Sought here is a crystal among 13 crystals of space group P4/mmm with an elastic constant C11 of 146 GPa, within 10 GPa. Values come from SevenNet-0 in SevenNet, one candidate at a time.

From earlier calculations, each candidate has a known volume per atom:

```
candidate   volume per atom (Å³)
BaNb2PbO6                 14.073
MgZnSe2                   20.308
Ca2SbF                    25.477
Ba2GaAuO4                 17.135
Fe2SnPbO6                 11.912
YGaN2                     12.662
KSrTi2O6                  12.344
MoTeO6                    14.074
Ba2NbInO6                 15.007
HfNbRu2Mo4                16.244
NiPt2Ru                   14.012
NbCo2Pt                   13.612
GaInBi2                   28.416
```

Among crystals of space group P4/mmm, earlier results show that a larger volume per atom mostly goes with a lower elastic constant C11, and the choice follows this. A first calculation, for YGaN2, returns 314 GPa. With the value too high, MgZnSe2 is tried next for its larger volume per atom of 20.308 Å³. Result: 112 GPa. Drawing a straight line through the last two points suggests a volume per atom of roughly 19.021 Å³, so Ba2GaAuO4 (17.135 Å³) is next. It gives 152 GPa. That matches the target of 146 GPa, so this is the crystal the search was looking for. Total: three runs.